At which biaxial strain in the (0001) plane does the effective hole mass of NiCl2 (R-3m) reach 1.116 mₑ, within 0.004 mₑ? Calculations with vdW-DF-C09 in SIESTA answer this. Only the settings -3, -2, -1 and 0 % are available for a run, and the search stays within them.

The search begins at 0 %, which gives 1.202 mₑ. The search starts at the end of the available range, but the value there is too high. As a result, every remaining candidate lies on one side, and -2 % comes next. It yields 1.146 mₑ. A linear estimate from the last two runs puts the target near -3.1 %. We run the nearest available setting, -3 %, and obtain 1.118 mₑ. The search ends here, since the result matches 1.116 mₑ within the tolerance.